## Tuning the strain normal to the plane of ScNbPb2O6 (Amm2) by biaxial strain in the (001) plane

We ask at which biaxial strain in the (001) plane the strain normal to the plane of ScNbPb2O6 (Amm2) reaches 1.7 %, within 0.2 %, and answer with PBEsol calculations in VASP. Runs are available at -2, -1, +1 and +2 % and at no other setting.

The first run, at -1 %, gives 0.8 %. The value so far is too low. Since a crystal that is stretched in a plane usually gets thinner across it, the search moves to -2 %, which gives 1.7 %. This falls inside the tolerance, and no further run is needed.